**Screening crystals of two elements for a target density of states near the Fermi level**

Which of 10 crystals of two elements has a density of states near the Fermi level of 0.45 states/eV per atom, within 0.03 states/eV per atom? We calculate the density of states near the Fermi level one candidate at a time with rSCAN in Quantum ESPRESSO 7.5. The crystal structures were relaxed beforehand with PBE. The mean atomic mass is already known for each candidate and is listed below.

<table>
<tr><th>candidate</th><th>mean atomic mass (u)</th></tr>
<tr><td>CoPt (CsCl type)</td><td>127</td></tr>
<tr><td>RuMo (CsCl type)</td><td>99</td></tr>
<tr><td>HfSi (Cmmm)</td><td>103</td></tr>
<tr><td>TiZn3 (Cu3Au type)</td><td>61</td></tr>
<tr><td>NbC (zinc blende)</td><td>52</td></tr>
<tr><td>AlCo (CsCl type)</td><td>43</td></tr>
<tr><td>WSi2 (I4/mmm)</td><td>80</td></tr>
<tr><td>TiTa (Cmmm)</td><td>114</td></tr>
<tr><td>ZnNi (P4/mmm)</td><td>62</td></tr>
<tr><td>SiC (WC type)</td><td>20</td></tr>
</table>

We are guided by a trend from earlier results for crystals of two elements: a higher mean atomic mass mostly comes with a higher density of states near the Fermi level. The first result, for ZnNi, is 0.29 states/eV per atom. The value is too low, and WSi2, having a higher mean atomic mass of 80 u, is therefore examined. It gives 0.08 states/eV per atom. For WSi2, the value went the wrong way despite its mean atomic mass, which shows that other factors matter too. The search goes on. Since the value falls short, we try HfSi, whose mean atomic mass is higher at 103 u. It gives 0.44 states/eV per atom. With this result the crystal meets the target of 0.45 states/eV per atom, and we stop after three runs.